# Identifying a crystal with the required maximum zone-centre phonon frequency without LO shift from among crystals that contain nitrogen

This memo sets out a search among 11 crystals that contain nitrogen for a maximum zone-centre phonon frequency without LO shift of 538 cm⁻¹ within 7 cm⁻¹, calculating one candidate at a time with MACE-MPA-0 in MACE 0.3.16.

For each candidate, the mean nearest-neighbour distance from previous calculations is tabulated below.

```
candidate	structure	mean nearest-neighbour distance (Å)
ZrVN2	P-6m2	2.1520
ZrHfNO	R3m	2.2334
Hf2Ti2AlN5	Imm2	2.1310
Zr4MoN5	R-3m	2.2731
ZrIn3N4	Pm-3m	2.3598
SrCuN	P6_3/mmc	2.3765
NbVN2	Pmm2	2.1425
Lu3GaN4	Pm-3m	2.3264
ZrHf6TaN8	Fmm2	2.2474
Ta3V2N5	Amm2	2.1560
Zr5C2N3	R-3m	2.3121
```

Past results for crystals that contain nitrogen suggest that a larger mean nearest-neighbour distance mostly means a lower maximum zone-centre phonon frequency without LO shift, and this is used to guide the search.

Starting with Zr4MoN5, the maximum zone-centre phonon frequency without LO shift comes out at 458 cm⁻¹. The value falls short of the target. We therefore moved to ZrHfNO, whose mean nearest-neighbour distance is smaller at 2.2334 Å, and obtained 502 cm⁻¹. This is below the target, so a crystal with a smaller mean nearest-neighbour distance was chosen next: Ta3V2N5, whose mean nearest-neighbour distance is 2.1560 Å. It gives 501 cm⁻¹. Ta3V2N5 went the wrong way, against the expected trend. Evidently the mean nearest-neighbour distance does not decide the matter alone. Next comes Hf2Ti2AlN5, chosen for its smaller mean nearest-neighbour distance of 2.1310 Å because the last result was too low, and it yields 564 cm⁻¹. The last two results, joined by a straight line, point to a mean nearest-neighbour distance of about 2.1413 Å. NbVN2, with 2.1425 Å, is the closest remaining candidate and gives 540 cm⁻¹. This crystal meets the requirement, and no further candidates need checking.